## Setting the shear modulus of CdF2 (fluorite) by means of the pressure

This section determines the pressure at which CdF2 (fluorite) has a shear modulus of 29.9 GPa, to within 0.4 GPa, using PET-OMAD-S calculations in UPET. I could run the calculations only at the following settings: 0, 2.5, 5 and 10 GPa.

At 5 GPa, the first calculation yielded 32.5 GPa. The result lay above the target, and with only one run the direction was unclear. A run at 2.5 GPa gave 29.6 GPa. The result meets the target of 29.9 GPa within the tolerance, which ended the search after two runs.